Find the biaxial strain in the (0001) plane that brings the minimum direct gap of ZrMnO3 (R3c) to 2.85 eV within 0.01 eV. Calculations use r2SCAN in VASP. Structural relaxation had been carried out beforehand with PBE. The available settings are -3, -2, -1 and 0 %. Runs cannot be performed anywhere else.

A first calculation at 0 % yields 2.94 eV.

The first run, at the outermost setting, gave a value that is too high. With that, the search can only move in one direction. Next comes -2 %, with a result of 2.77 eV.

Linearly, the target would lie at about -1.1 %. The closest setting available is -1 %. It gives 2.86 eV.

This is within the tolerance of the target, so the search ends here.